At which biaxial strain in the (001) plane does the volume per atom of C (diamond) reach 5.794 Å³, within 0.008 Å³? I answer this with PBE calculations in Quantum ESPRESSO. I can give results for -0.5, 0, +0.5 and +1 % only, since these are the settings at which runs are possible.

I start at +0.5 %, which gives 5.740 Å³.

So far the result is too low, and stretching a crystal usually gives it more volume. I therefore tried +1 % next and got 5.791 Å³. It meets the target of 5.794 Å³ within the tolerance, so I made no further runs.